Which shear strain between [110] and [001] brings the minimum optical phonon frequency of CaF2 (fluorite) to 232.53 cm⁻¹, within 0.80 cm⁻¹? The answer is sought with PBEsol in the unnamed plane-wave code. Calculations are available only at the following settings: 0, +1.12, +2.25 and +3.38 %.

The search begins at 0 %, with a result of 248.94 cm⁻¹. Starting at an extreme setting gave a value above the target. The remaining candidates therefore all lie on one side, and +2.25 % is tried next. The result is 238.08 cm⁻¹. The last two runs, joined by a straight line, point to about +3.4 %. The run at +3.38 %, the nearest setting, gives 232.65 cm⁻¹. With this value inside the tolerance, no further runs are needed.